At which biaxial strain in the (001) plane does the volume per atom of GeO2 (rutile) attain 9.381 Å³, within a tolerance of 0.010 Å³? This question is addressed by PBEsol+D3(BJ) calculations in GPAW. In the present work, only the settings 0, +0.5, +1 and +1.5 % were accessible to calculation.

The search starts at +1 % and returns 9.504 Å³. The value obtained so far is too high. Since stretching a crystal usually gives it more volume, the next run used +0.5 %, which gave 9.438 Å³.

From a linear estimate through the last two points, the target is expected near +0.07 %. We therefore run at 0 %, the closest available setting, and obtain 9.374 Å³. This falls within the tolerance, and the search is accordingly concluded.

For reference, the complete sequence of runs is given in the following table.

```
strain (%)  volume per atom (Å³)
1                          9.504
0.5                        9.438
0                          9.374
```